In this section I try to find which of 9 crystals with the wurtzite structure has a Debye temperature of 1107.4 K to within 10.0 K, calculating the Debye temperature of one candidate after another with r2SCAN+rVV10 in VASP. From earlier calculations, the volume per atom is available for every candidate, as shown in the following table.

```
candidate  volume per atom (Å³)
InSb                      34.77
CdTe                      34.75
CdSe                      28.61
BP                        11.60
InP                       25.48
HgSe                      29.27
HgTe                      35.01
InN                       15.52
InAs                      28.18
```

Since earlier results for crystals with the wurtzite structure show that a larger volume per atom generally comes with a lower Debye temperature, this was used as a guide in the search.

The search begins with InAs, for which the calculation gives 245.0 K.

The result is too low, which points to a smaller volume per atom. The next candidate is therefore BP, with a volume per atom of 11.60 Å³, and it gives 1104.9 K.

Since this result lies within the tolerance, this crystal is the one being looked for, and the search was complete after two runs.